### Which of the crystals of three elements has the wanted volume per atom

Problem: find a crystal among 15 crystals of three elements with a volume per atom of 13.7 Å³, within 1.0 Å³. Method: calculate the volume per atom with WC in SIESTA, candidate by candidate. The mean atomic mass of every candidate is already known and is listed below.

| candidate | mean atomic mass (u) |
|---|---|
| GeSnO4 (Cmmm) | 43 |
| In2BiAs (P-4m2) | 128 |
| SiPb2C (R3m) | 114 |
| Al5InN6 (Cm) | 28 |
| MgSiO3 (C2/m) | 20 |
| Pb2SO (R-3m) | 116 |
| InAgO (P4/mmm) | 80 |
| Al3GaO6 (R3) | 25 |
| W3MoO12 (Pmmm) | 52 |
| LaOF (R-3m) | 58 |
| MgCd3Te4 (Amm2) | 109 |
| CdHg2Te3 (P3m1) | 149 |
| ZrWTe8 (P422) | 130 |
| SnPb5Te6 (C2/m) | 160 |
| YScO3 (R-3c) | 36 |

The choice is guided by earlier results for crystals of three elements, in which a higher mean atomic mass mostly comes with a larger volume per atom.

First, Al5InN6 is calculated. The result is 11.3 Å³. Since the value is too low, we choose GeSnO4, whose mean atomic mass is higher, at 43 u. Its result is 11.1 Å³. Contrary to expectation, the result for GeSnO4 lies further from the target. The mean atomic mass is only a rough guide, and we continue. To bring the value up, we pick a crystal whose mean atomic mass is higher: LaOF, at 58 u. The result is 15.7 Å³. A linear estimate based on the last two results points to a mean atomic mass of about 51 u. We take W3MoO12, whose mean atomic mass of 52 u is closest among those left, and get 13.9 Å³. With 13.9 Å³, W3MoO12 meets the target. In all, four runs were needed.